Calculations with r2SCAN+D3(BJ) in the unnamed plane-wave code are used to find the share of Ga replaced by Al at which the maximum gap near the Fermi level of GaS (R-3m) comes to 1.955 eV, allowing a deviation of 0.004 eV. Calculations can be performed only at the following settings: 0, 7.14, 12.5 and 25 %.

At 0 %, the starting point, the result is 1.988 eV. A value that is too high at the extreme setting used first confines the search to one side. Accordingly, the next run is made at 7.14 % and gives 1.966 eV. A straight line through the last two runs reaches the target at about 10.7 %. The nearest available setting is 12.5 %, which gives 1.946 eV. No available setting meets the tolerance. The results for 7.14 % and 12.5 %, which are neighbours, enclose the target of 1.955 eV, and linear interpolation between them places it at about 10.1 %. The nearest result is that of 12.5 %, namely 1.946 eV.